The question was at which biaxial strain in the (0001) plane the mean nearest-neighbour distance of Ta3Nb2C5 (R-3m) came to 2.2298 Å, within 0.0010 Å. This was answered by r2SCAN calculations in VASP. We could run the calculations at -1, -0.5, 0, +0.5 and +1 %, and at no other settings.

A first calculation at 0 % gave 2.2341 Å.
So far the result was too high. It is known that stretching a crystal usually moves its atoms apart. On that basis −1 % was chosen next. It gave 2.2244 Å.
The last two results, joined by a straight line, put the target near −0.44 %. The next run was at −0.5 %, the closest available, and gave 2.2292 Å.
That met the target within the tolerance. The search was closed after three runs.